Which biaxial strain in the (001) plane gives NbAs (I4_1md) a volume per atom of 16.995 Å³, within 0.030 Å³? To find out, we ran WC calculations in Quantum ESPRESSO at several settings. The available settings for this search are -2, -1, 0, +1 and +2 %, so the answer has to be taken from these alone.

At 0 %, the starting point, the result is 17.316 Å³.

With the value too high, the choice of the next setting follows from the fact that stretching a crystal usually gives it more volume. Accordingly, -2 % is tried next, and it yields 17.006 Å³.

This is within the tolerance, and the search ends with two runs in total.